The question is which of 12 crystals that contain aluminium has an elastic constant C11 of 190.67 GPa, within 10.00 GPa. I calculated the elastic constant C11 one candidate at a time with PET-MAD-S 1.6 in UPET 0.3.1. The table below lists the formation energy of every candidate, as known from earlier calculations.

<table>
<tr><th>candidate</th><th>structure</th><th>formation energy (eV/atom)</th></tr>
<tr><td>Al2Ga3InN6</td><td>P3m1</td><td>−0.85</td></tr>
<tr><td>Al4CuRh</td><td>I422</td><td>−0.43</td></tr>
<tr><td>Al2Pb</td><td>CdI2 type</td><td>0.31</td></tr>
<tr><td>Al3SbPN</td><td>P3m1</td><td>−0.38</td></tr>
<tr><td>YAlN2</td><td>P4/mmm</td><td>−1.24</td></tr>
<tr><td>Al5GeSn2</td><td>P3m1</td><td>0.21</td></tr>
<tr><td>YAlIn2N4</td><td>I-42m</td><td>−0.83</td></tr>
<tr><td>TiAlN2</td><td>P-4m2</td><td>−1.46</td></tr>
<tr><td>AlB3AsP3</td><td>P3m1</td><td>−0.24</td></tr>
<tr><td>Al5As2P3</td><td>R3m</td><td>−0.68</td></tr>
<tr><td>Al2Ga3SbAs4</td><td>R3m</td><td>−0.42</td></tr>
<tr><td>AlIn2SbP2</td><td>I-4m2</td><td>−0.37</td></tr>
</table>

Earlier results for crystals that contain aluminium suggest that the elastic constant C11 is mostly lower when the formation energy is higher. That guided my choice.

The first candidate is Al5As2P3, and its elastic constant C11 comes out as 142.26 GPa.

To bring the value up, Al2Ga3InN6 is chosen for its lower formation energy (−0.85 eV/atom). Result: 325.48 GPa.

The straight line through the last two points hits the target around a formation energy of −0.72 eV/atom. YAlIn2N4 is closest among the rest, with −0.83 eV/atom, and gives 195.52 GPa.

This is the one, and the search ends here.